## Finding the pressure at which WS2 (P6_3/mmc) attains a chosen volume per atom

This section concerns the pressure needed for the volume per atom of WS2 (P6_3/mmc) to reach 15.66 Å³, within a tolerance of 0.07 Å³. I ran PBE+D3(BJ) calculations in the unnamed code at successive settings. Calculations can be carried out only at the following settings: -1, 0, 0.3, 0.7, 1.5, 5, 7.5 and 10 GPa.

My first run used 0.7 GPa and gave a value of 17.21 Å³. It is known that pressure lowers the volume per atom. As my value so far was too high, I moved to 5 GPa, where the calculation gave 16.26 Å³. The last two runs, joined by a straight line, point to about 7.72 GPa. At 7.5 GPa, the closest available setting, I obtained 15.87 Å³. A linear estimate from the last two runs places the target near 8.85 GPa. I therefore ran at 10 GPa, the closest setting available, and obtained 15.54 Å³. For the adjacent settings 7.5 GPa and 10 GPa, the results enclose 15.66 Å³ but remain outside the tolerance. I found the closest agreement for 10 GPa, with 15.54 Å³. Linear interpolation between 7.5 GPa and 10 GPa suggests that the target corresponds to about 9.09 GPa.